We have been working through 10 crystals of space group P-62m to find one with an elastic constant C13 of 107.2 GPa, within 3.0 GPa, by calculating the elastic constant C13 of each candidate in turn with PET-OMat-S in UPET 0.3.1.

For each of the candidates, the mean nearest-neighbour distance is available from previous calculations, as shown below.

| candidate | mean nearest-neighbour distance (Å) |
|---|---|
| HfIrSi | 2.58 |
| TiWGe | 2.61 |
| YGaPt | 2.79 |
| CoWGe | 2.41 |
| TiAgGe | 2.64 |
| Fe6SiGe2 | 2.38 |
| ThIrPb | 2.97 |
| FeMoGe | 2.45 |
| Y3Te3N | 2.59 |
| Pt6Si2Ge | 2.45 |

The selection was guided by the trend seen earlier for crystals of space group P-62m, in which a larger mean nearest-neighbour distance mostly comes with a lower elastic constant C13.

Our starting point was TiAgGe, for which the calculation gave 95.4 GPa. The result was too low. We therefore chose a candidate with a smaller mean nearest-neighbour distance, Y3Te3N with 2.59 Å, and obtained 23.8 GPa. Contrary to the trend we had relied on, Y3Te3N moved the result away from the target, which tells us that more than the mean nearest-neighbour distance is at work. We went on with the search. As that fell short of the target, Fe6SiGe2 followed, a crystal with a smaller mean nearest-neighbour distance (2.38 Å), and it gave 108.9 GPa. This is the crystal that was sought, so the search ended here after three runs.